The task: find among 14 crystals of space group R3m that contain tin one whose minimum optical phonon frequency is 81.89 cm⁻¹, within 4.00 cm⁻¹. I worked through the candidates one at a time with PBEsol in VASP. For each candidate, the mean nearest-neighbour distance is known from earlier calculations. Here are the values.

| candidate | mean nearest-neighbour distance (Å) |
|---|---|
| ZnSnBi2 | 2.772 |
| Ge2SnN4 | 1.981 |
| Hf2NiPtSn2 | 2.631 |
| Si3Ge4Sn3 | 2.500 |
| CdSnAsP | 2.530 |
| CdSnBiP | 2.615 |
| ZrSnO3 | 2.064 |
| Si6GeSn | 2.402 |
| Sn2AsP | 2.568 |
| SnPbSbCl | 3.048 |
| MgSnAs2 | 2.582 |
| SnPbO3 | 2.114 |
| PtSn3SeS7 | 2.472 |
| SnTe | 3.135 |

Among crystals of space group R3m that contain tin, earlier results suggest that a larger mean nearest-neighbour distance mostly goes with a lower minimum optical phonon frequency. That gave me a way to choose. The search opens with Si3Ge4Sn3, whose minimum optical phonon frequency turns out to be 34.92 cm⁻¹. Falling short of the target, I turned to a crystal with a smaller mean nearest-neighbour distance, ZrSnO3 at 2.064 Å. It gives 136.21 cm⁻¹. Drawing a straight line through the last two results, I expect the target near a mean nearest-neighbour distance of 2.298 Å. The closest candidate left is Si6GeSn, at 2.402 Å, which gives 80.55 cm⁻¹. This is the crystal I was looking for, and the search ends after three runs.